We searched 10 crystals that contain gallium for a bulk modulus of 201.3 GPa within 6.0 GPa, running PBEsol in VASP 6.6.1 on one candidate at a time. Each candidate's formation energy, taken from earlier calculations, is given in the table.

<table>
<tr><th>candidate</th><th>structure</th><th>formation energy (eV/atom)</th></tr>
<tr><td>Al2GaBN4</td><td>I-42m</td><td>-1.1123</td></tr>
<tr><td>YGaCu2O4</td><td>P-3m1</td><td>-1.8055</td></tr>
<tr><td>AlGa3In2N6</td><td>P31m</td><td>-0.5394</td></tr>
<tr><td>AlGa3Sb3P</td><td>Pm</td><td>-0.1413</td></tr>
<tr><td>Al2GaAs3</td><td>Cc</td><td>-0.3914</td></tr>
<tr><td>Ga2BP3</td><td>I-4m2</td><td>-0.2235</td></tr>
<tr><td>Al4GaAs5</td><td>I-4</td><td>-0.4091</td></tr>
<tr><td>GaN</td><td>zinc blende</td><td>-0.6212</td></tr>
<tr><td>GaSb</td><td>rock salt</td><td>0.0274</td></tr>
<tr><td>Al2GaInSb4</td><td>Pmm2</td><td>-0.0951</td></tr>
</table>

Earlier results for crystals that contain gallium showed that those with a higher formation energy mostly had a lower bulk modulus, and this guided the choice.

The first candidate was AlGa3Sb3P, with a bulk modulus of 57.2 GPa.

Too low: the next choice was Al2GaBN4, whose formation energy was lower at -1.1123 eV/atom. The result was 230.8 GPa.

To bring the value down, we picked GaN, with a higher formation energy of -0.6212 eV/atom, and obtained 187.9 GPa.

The search closed after three runs without a result. Judged by the values obtained and the rule guiding the search, the formation energy sought lay between -1.1123 eV/atom and -0.6212 eV/atom. None of the candidates not yet computed fell within those limits. The closest value was 187.9 GPa, for GaN.